## The ionisation energy of films with (100) faces: a search for a given value

Calculations with PBE in the unnamed plane-wave code were made, one candidate at a time, to find which of 11 films with (100) faces reached an ionisation energy of 4.81 eV, within 0.10 eV. Earlier calculations had provided the mean nearest-neighbour distance for every candidate. These values are given in the following table.

| candidate | crystal structure | film | mean nearest-neighbour distance (Å) |
|---|---|---|---|
| Na4MgTe2Cl2(100) | I4/mmm | 11.8 Å | 2.764 |
| ZrO2(100) | P4_2/nmc | 3.6 Å | 1.994 |
| LiSiNO(100) | Pca2_1 | 13.1 Å | 1.709 |
| Ga2InAs3(100) | Imm2 | 6.1 Å | 2.509 |
| Li2GeO3(100) | Cmc2_1 | 4.8 Å | 1.803 |
| GaIn4Sb5(100) | I-4m2 | 4.6 Å | 2.783 |
| HfO2(100) | P4_2/nmc | 5.4 Å | 2.066 |
| LaSiGe(100) | I-4m2 | 4.3 Å | 2.668 |
| Y2ScInN4(100) | I4/mmm | 11.9 Å | 2.286 |
| KAlF4(100) | I-4m2 | 7.3 Å | 1.865 |
| TiVO4(100) | Pmn2_1 | 4.4 Å | 1.766 |

Earlier results for films with (100) faces showed that those with a larger mean nearest-neighbour distance mostly had a lower ionisation energy, and this guided the choice of candidates. Starting with TiVO4(100), the ionisation energy was found to be 5.42 eV. To bring the value down, the search moved to a larger mean nearest-neighbour distance: KAlF4(100), with 1.865 Å, gave 9.07 eV. With KAlF4(100), the value moved further from the target, against expectation. This indicated that other factors besides the mean nearest-neighbour distance played a part, and the search continued. Since the result was too high, the next candidate was chosen with a larger mean nearest-neighbour distance. This was GaIn4Sb5(100) (2.783 Å), which gave 4.78 eV. It was thus the crystal the search had aimed at, and no further candidates were examined.